I want to find the biaxial strain in the (110) plane at which Cu2ZnSnSe4 (I-4) has a density of 5.47 g/cm³, to within 0.01 g/cm³. The runs use r2SCAN in GPAW. Runs are possible only at the following settings: 0, +0.75, +1.5 and +2.25 %.

At 0 % the result is 5.63 g/cm³. The value so far is too high. Since stretching a crystal usually lowers its density, the next run moves to +0.75 %, which gives 5.58 g/cm³. The straight line through the two latest points crosses the target at roughly +2.40 %. At +2.25 %, the nearest setting, the value is 5.47 g/cm³. The target of 5.47 g/cm³ is now met within the tolerance, so the search ends after three runs.

Below is the full list of these runs, in the order in which they were run.

\begin{tabular}{lr}
\hline
strain (\%) & density (g/cm³) \\
\hline
0 & 5.63 \\
0.75 & 5.58 \\
2.25 & 5.47 \\
\hline
\end{tabular}